## The biaxial strain in the (0001) plane that gives CoAg (R-3m) a chosen orbital moment of the most magnetic element

The target is an orbital moment of the most magnetic element of 0.1028 μB for CoAg (R-3m), within 0.0007 μB. The setting to vary is biaxial strain in the (0001) plane. Each run uses PBEsol in VASP 6.6.1. The settings at which a calculation may be performed are restricted to -0.8, 0, +0.8 and +1.6 %.

The first run is at 0 %. It gives 0.0941 μB. The result falls short of the target. A second run is needed to find the direction. At −0.8 % the value is 0.0900 μB. Draw a straight line through the last two results. It meets the target near +1.70 %. The closest setting is +1.6 %, which gives 0.1031 μB. The value is close enough to the target. No further runs are needed.